The question is which of 12 crystals of space group Pmm2 has a maximum atomic spin moment of 2.06 μB, within 0.10 μB. The maximum atomic spin moment is calculated with PBE in GPAW, for one candidate at a time. For each candidate, the mean nearest-neighbour distance is already known from earlier calculations. The following table gives these values.

| candidate | mean nearest-neighbour distance (Å) |
|---|---|
| KTiSeO | 2.2731 |
| LaCoTeO2 | 2.2573 |
| Co2NiPd | 2.5168 |
| KTiTeO | 2.3451 |
| Fe3Pd5 | 2.6473 |
| ZrHf2MoO8 | 2.0992 |
| Zr3Hf4Mn | 3.0194 |
| VSiSnC | 2.1180 |
| KTiSO | 2.2347 |
| Mn4TeSe3 | 2.6740 |
| NaLiMn2S4 | 2.4580 |
| Co2NiCu | 2.4888 |

Among crystals of space group Pmm2, the mean nearest-neighbour distance and the maximum atomic spin moment mostly rise together. So a larger mean nearest-neighbour distance points to a larger maximum atomic spin moment. This guides the next choice.

The search starts with Mn4TeSe3. It gives 3.93 μB. This lies above the target. A crystal with a smaller mean nearest-neighbour distance is tried next: LaCoTeO2, at 2.2573 Å. The result is 2.00 μB. This crystal fits. Two runs were made in all.